**Finding the pressure at which W2MoSi6 (C222) reaches a chosen maximum zone-centre phonon frequency without LO shift**

Using UPET with PET-OMat-S+D3(BJ), several runs were made to find the pressure at which W2MoSi6 (C222) has a maximum zone-centre phonon frequency without LO shift of 467 cm⁻¹, allowing a difference of 2 cm⁻¹. Calculations can only be carried out at the following settings: 0, 2.5, 5 and 10 GPa.

The first run, at 0 GPa, gives 437 cm⁻¹. Since the first result was too low and it came from the setting at the very end of the range, the search had to move in the only direction left. This led to 2.5 GPa, which gave 445 cm⁻¹. From the last two runs, a straight line would reach the target near 9.4 GPa. Since the nearest available setting is 10 GPa, the next run uses it and gives 467 cm⁻¹. With this value inside the tolerance, the search is finished.